Al2SbP (R3m): setting the mean nearest-neighbour distance by strain along [0001] under uniaxial stress

This entry tracks a search over strain along [0001] under uniaxial stress for Al2SbP (R3m). The target is a mean nearest-neighbour distance of 2.4548 Å within 0.0009 Å, and each run uses PBE in VASP 6.6.1. Only -3, -2, -1 and 0 % are available as settings for the runs.

First run at 0 %: 2.4681 Å.

Current result is too high, and stretching a crystal usually moves its atoms apart. That points to -2 %, which comes out at 2.4552 Å.

That is within tolerance, so the search stops here.